The task is to find, among 9 crystals of three elements, one whose maximum zone-centre phonon frequency without LO shift equals 571 cm⁻¹ to within 20 cm⁻¹. Candidates are calculated one after another with PBEsol, using VASP. Earlier calculations provide the mean nearest-neighbour distance of each candidate, as listed below.

\begin{tabular}{lrr}
\hline
candidate & structure & mean nearest-neighbour distance (Å) \\
\hline
TiWO4 & Cmmm & 1.9713 \\
SrPtSb & P-6m2 & 2.8782 \\
Cs2PdBr4 & P4/mmm & 2.7823 \\
LaZnPd2 & P6\_3/mmc & 2.7232 \\
ZnCr2O4 & spinel & 1.9752 \\
HfPtSi & Pnma & 2.5469 \\
TaGaO4 & I4\_1/amd & 1.8451 \\
PbGeO3 & cubic perovskite & 2.0798 \\
LiRuN & P6\_3mc & 2.0553 \\
\hline
\end{tabular}

The choice of candidates is guided by a trend seen in earlier results for crystals of three elements, in which a larger mean nearest-neighbour distance is mostly accompanied by a lower maximum zone-centre phonon frequency without LO shift. The search starts with LaZnPd2, which gives 193 cm⁻¹. Since the value is too low, the next candidate should have a smaller mean nearest-neighbour distance. PbGeO3, with 2.0798 Å, gives 558 cm⁻¹. This crystal is therefore the one sought, and the search ends here.